# Selecting from crystals that contain tellurium by Young's modulus

GFN1-xTB calculations in tblite 0.8.0, one candidate at a time, are used to find which of 9 crystals that contain tellurium has a Young's modulus of 104.31 GPa to within 2.00 GPa.

Known mean nearest-neighbour distances of the candidates, from earlier calculations:

```
candidate     structure  mean nearest-neighbour distance (Å)
Be4Te3Se          P-4m2                               2.3534
ZnPb3Te3Se       P4/mmm                               2.9952
W2Mo2TeS7          P3m1                               2.4548
BeTe           wurtzite                               2.4045
Be4CdTe5          I-4m2                               2.4489
Be6TeSe5             Cm                               2.2400
Be6Te5Se             Cm                               2.3384
BeTe          NiAs type                               2.6100
BeTe        zinc blende                               2.4051
```

Earlier results for crystals that contain tellurium show that those with a larger mean nearest-neighbour distance mostly have a lower Young's modulus. This guides the choice of the next candidate.

Be6Te5Se is calculated first and gives 145.22 GPa. Above target. Next is W2Mo2TeS7, with a larger mean nearest-neighbour distance of 2.4548 Å: 92.55 GPa. A straight line through the last two results puts the target at a mean nearest-neighbour distance of about 2.4288 Å. Nearest remaining: Be4CdTe5 (2.4489 Å), which gives 103.59 GPa. That is within the tolerance around the target of 104.31 GPa, so this crystal is the answer. The search took three runs.